**Selecting a crystal by volume per atom from a set of crystals that contain hydrogen**

The task is to pick from 10 crystals that contain hydrogen the one whose volume per atom comes within 0.300 Å³ of 10.079 Å³. Calculations with r2SCAN+D3(BJ) in the unnamed code are run for one candidate at a time.

We begin with the mean atomic mass, already known for each candidate and collected in the table.

<table>
<tr><th>candidate</th><th>structure</th><th>mean atomic mass (u)</th></tr>
<tr><td>H4C8N</td><td>P-1</td><td>8.8</td></tr>
<tr><td>SnH20Se2C8Cl4</td><td>P2_1/c</td><td>15.3</td></tr>
<tr><td>HgH4C3NF2</td><td>P-1</td><td>26.6</td></tr>
<tr><td>Sb2H2C9S2Cl2</td><td>P-1</td><td>28.7</td></tr>
<tr><td>Ba3SrH6Se12N2</td><td>P-6</td><td>61.7</td></tr>
<tr><td>As2H2C9S2Cl2</td><td>P-1</td><td>23.2</td></tr>
<tr><td>H9C12S2NO</td><td>P2_1/c</td><td>9.9</td></tr>
<tr><td>SiH22C16Br6N2F2</td><td>P-1</td><td>16.1</td></tr>
<tr><td>P2H2C9S2Cl2</td><td>P-1</td><td>18.1</td></tr>
<tr><td>H6C8O</td><td>P2_1</td><td>7.9</td></tr>
</table>

To guide the choice, we use what earlier results for crystals that contain hydrogen show, namely that a higher mean atomic mass usually comes with a larger volume per atom.

The first candidate is P2H2C9S2Cl2, and its volume per atom comes out as 15.165 Å³. We are above the target and therefore move to a lower mean atomic mass. For H6C8O, at 7.9 u, we find 9.530 Å³. From a linear estimate through the last two results, the target should lie at a mean atomic mass near 8.9 u. Of the candidates still open, H4C8N at 8.8 u is nearest. It gives 10.096 Å³. With this result the search ends, since the crystal matches the target of 10.079 Å³.